Here we search for the pressure that gives AuSn (NiAs type) a product of resistivity and mean free path of 10.73 ×10⁻¹⁶ Ω m², to within 0.02 ×10⁻¹⁶ Ω m². The calculations are done with PBEsol, using VASP. Before we look for an answer, keep in mind that calculations can only be run at a fixed set of settings, namely 0, 1, 2 and 4 GPa.

The first run, at 0 GPa, gives 10.90 ×10⁻¹⁶ Ω m². With 2 GPa, the next run gives 10.74 ×10⁻¹⁶ Ω m². We chose this setting because the first run, made at one end of the range, gave a value that was too high, which leaves only the settings on one side. Because this is within the tolerance, the search is finished after two runs.